Calculations with PBEsol in GPAW 26.7.0 are run on one candidate at a time to find which of 10 crystals that contain lead has a minimum direct gap of 1.68 eV, within 0.09 eV. The calculations start from crystal structures that had previously been relaxed with PBE.

Each candidate's mean atomic mass was already known, and these values are collected below.

```
candidate                  mean atomic mass (u)
ZnHgPb6S8 (P2/m)                          110.4
BaAl4PbTe8 (P422)                         105.2
Pb2SeS (R3m)                              131.4
CdPb2Te2Se (P-3m1)                        143.5
Zr2TiPb3O9 (Cm)                            66.4
Hg2PbSeS2 (P3m1)                          125.2
PbTiO3 (I4/m)                              60.6
SrTi2PbO6 (Pmm2)                           48.7
PbZrO3 (cubic perovskite)                  69.3
Cs2Pb2I3Br3 (Pmm2)                        130.1
```

In earlier results for crystals that contain lead, a smaller minimum direct gap mostly appears together with a higher mean atomic mass, and the search used this relation to decide which candidates to calculate.

The first candidate is Zr2TiPb3O9, which gives 2.81 eV. Since the value lies above the target, the search moves to a higher mean atomic mass and takes ZnHgPb6S8 (110.4 u), which yields 0.93 eV. Being below the target, this calls for a lower mean atomic mass. The next candidate is therefore PbZrO3, whose mean atomic mass of 69.3 u leads to 2.31 eV. To bring the value down, the search turns to BaAl4PbTe8, which has a higher mean atomic mass of 105.2 u. Its result is 1.67 eV. With this the search ended, since this crystal meets the target of 1.68 eV, after four runs in total.